The search covers 11 crystals of space group P-43m. Its aim is a bulk modulus of 62.9 GPa, within 4.0 GPa. Each step is one calculation with PET-OMat-S in UPET.

The table below lists one value per candidate. That value is the mean nearest-neighbour distance, taken from earlier calculations.

\begin{tabular}{lr}
\hline
candidate & mean nearest-neighbour distance (Å) \\
\hline
Al4AsP3 & 2.4014 \\
Mg4MoN4 & 2.0967 \\
Ge3C5 & 1.7794 \\
Zn3BeS4 & 2.2262 \\
Na3CaYS4 & 2.7072 \\
MgZn7Si4 & 2.5647 \\
AlIn3P4 & 2.4685 \\
ZnCd3S4 & 2.4519 \\
GaIn3Sb4 & 2.7807 \\
Mg3ZnSe4 & 2.5383 \\
Ge3As4 & 2.5122 \\
\hline
\end{tabular}

The choice of candidate follows a rule for crystals of space group P-43m. In earlier results, a larger mean nearest-neighbour distance mostly came with a lower bulk modulus.

Candidate one is Mg3ZnSe4. The calculated value is 47.1 GPa. The value is too low. The search moves to a smaller mean nearest-neighbour distance. For AlIn3P4, with 2.4685 Å, the result is 64.9 GPa. This result meets the target of 62.9 GPa. The search ends with this crystal.